# The volume per atom of La2Sb (I4/mmm) as a function of biaxial strain in the (001) plane, and where it hits the target

This search concerns La2Sb (I4/mmm): which biaxial strain in the (001) plane gives a volume per atom of 32.09 Å³, within 0.10 Å³? Each run is a PBEsol calculation in VASP. The settings available for the runs are 0, +1.2, +2.4 and +3.6 %, and no others.

The first run, at 0 %, gives 31.38 Å³. So far the result is too low. We know that stretching a crystal usually gives it more volume, so the next run uses +2.4 %. It gives 32.40 Å³. A linear estimate based on the last two runs gives +1.7 %. Next is +1.2 %, the closest available setting, with a result of 31.89 Å³. We end the search without a match. The neighbouring settings +1.2 % and +2.4 % bracket the target of 32.09 Å³, yet both miss the tolerance. +1.2 % comes closest, giving 31.89 Å³, and a linear estimate puts the target at about +1.7 %.

The runs described above are summarized below in the order they were performed.

| strain (%) | volume per atom (Å³) |
|---|---|
| 0 | 31.38 |
| 2.4 | 32.40 |
| 1.2 | 31.89 |